# Finding the thickness of a film with (11-20) faces that gives GaAgBrN (R3m) a target electron affinity

The task was to determine at which thickness of a film with (11-20) faces GaAgBrN (R3m) has an electron affinity of 5.46 eV to within 0.04 eV. I answered it with r2SCAN runs in the unnamed code. The available settings are limited to 5, 6.6, 8.3 and 10 Å, and I have no runs at any other value.

I began with a run at 5 Å, which gave 4.74 eV. Because the first result was too low at the extreme setting, only one side of the range is left to search. I took 6.6 Å next and obtained 4.77 eV. The last step went the right way but not far enough, so I ran 8.3 Å next. It gave 5.46 eV. The result lies within the tolerance of the target, so no further runs are needed.